Here is how I looked for the biaxial strain in the plane normal to [001] that brings the pressure of Y (hcp) to 1.1 GPa, within 0.2 GPa. All runs used r2SCAN in the unnamed code. Keep in mind that the calculations can only be done at -3.02, -2.54, -0.72 and +1.21 %.

I started at −3.02 %, which gave 2.0 GPa. With the current value too high, and given that stretching a crystal lowers the pressure in it, the sensible next step was −2.54 %. It produced 1.6 GPa. Moving further in the same direction, to −0.72 %, gave 0.5 GPa. Neither of the adjacent settings −2.54 % and −0.72 % gets within the tolerance, although 1.1 GPa lies between what they give. The best of them is −2.54 %, with 1.6 GPa. By linear interpolation the target would be reached at about −1.71 %, which is not one of the available settings.